**Strain along [010] under uniaxial stress as a means of fixing the transverse strain of Zr3Ti3C2N4 (Pmm2)**

Target: a transverse strain of -0.24 % ± 0.05 % for Zr3Ti3C2N4 (Pmm2). Parameter varied: strain along [010] under uniaxial stress. Method: r2SCAN, VASP. The protocol allows calculations at -2.4, -1.2, +1.2 and +2.4 % and at no intermediate or further settings.

First setting: +2.4 %. Result: -0.45 %.

The current result is too low. It is known that a crystal that is stretched in one direction usually shrinks across it, so the search moves to +1.2 %, where the value is -0.23 %.

With this result inside the tolerance, the search is concluded.

Interpolation between runs: exactly -0.24 % at about +1.25 %.